# Which of the crystals that contain tin has the wanted band gap

This search runs through 11 crystals that contain tin, one calculation at a time, until one has a band gap of 1.0 eV, within 0.1 eV. All calculations use HSE06 in VASP. The atomic positions and cell shapes come from an earlier relaxation with r2SCAN+rVV10, a different method from the one used for the values themselves. The mean atomic mass needs no new calculation, since it is known for every candidate. Here it is.

```
candidate          mean atomic mass (u)
SnPb5O8 (P-1)                      91.6
MgSn3O4 (Amm2)                     55.6
SnS (Cmc2_1)                       75.4
Sn3Sb6Te7Se5 (P1)                 113.1
GeSnSe2 (Pmn2_1)                   87.3
ZnSn3O4 (Amm2)                     60.7
SnSb2Te4 (C2/m)                   124.7
SnSb2TeSe3 (P1)                   103.8
Ge4Sn4SeS7 (P1)                    66.8
PtSn3SeS7 (P3m1)                   71.2
Sn8Se7S (P1)                       95.9
```

For crystals that contain tin, earlier results suggest a useful rule: where the mean atomic mass is higher, the band gap is mostly smaller. This helps decide which candidate to try.

1. The first candidate is SnS, whose band gap comes out at 1.4 eV.
2. The last result lies above the target, which calls for a higher mean atomic mass. The candidate GeSnSe2, at 87.3 u, yields 1.0 eV.

With this, the target of 1.0 eV is met within the tolerance, and the search among the crystals is over.